The goal is to find the biaxial strain in the (001) plane at which the density of ZnCdTe2 (Cm) comes to 5.786 g/cm³, give or take 0.020 g/cm³. The tool for this is MACE-MPA-0+D3(BJ), run in MACE 0.3.16. Runs were possible at a fixed set of values, namely -3, -1.5, 0, +1.5 and +3 %.

The first run, at 0 %, gives 5.659 g/cm³. The result is too low. Basic physics says that stretching a crystal usually lowers its density. This makes -1.5 % the sensible next setting. It returns 5.739 g/cm³. By a linear estimate, the target lies near -2.4 %. The next run uses the closest setting, -3 %. It returns 5.829 g/cm³. No setting hits the target. The results for -3 % and -1.5 %, two neighbouring settings, bracket 5.786 g/cm³. Both miss by more than the tolerance. The nearest is -3 %, which gives 5.829 g/cm³. Drawing a straight line between the two results puts the target at roughly -2.3 %.